**Finding a crystal with a given density among crystals that contain nitrogen**

This record follows a search through 12 crystals that contain nitrogen for a density of 11.40 g/cm³, within 0.20 g/cm³. Each candidate is calculated in turn with SevenNet-l3i5, using SevenNet.

Each candidate's mean atomic mass is known in advance and appears in the table below.

```
candidate,structure,mean atomic mass (u)
Al3SbN2,P3m1,38.45
YScIn2N4,P1,52.44
Ti3MoN2,Imm2,44.59
TaN,zinc blende,97.48
HfTiN,P-42_1m,80.12
TaW2N3,P-6m2,98.44
HfTi2CN2,I4/mmm,52.37
Zr2Ti2VN5,Imm2,39.92
NbWCN,Fdd2,75.69
NbMoN,P3m1,67.62
Ta3Nb3C2N,P3,95.51
MoN,WC type,54.98
```

The choice is guided by what earlier results show for crystals that contain nitrogen: where the mean atomic mass is higher, the density is mostly higher as well.

The first candidate is HfTi2CN2, whose density comes out at 8.15 g/cm³. The value lies below the target. The next candidate, NbWCN, has a higher mean atomic mass of 75.69 u and yields 11.51 g/cm³. This is the crystal we were looking for, and the search ends here.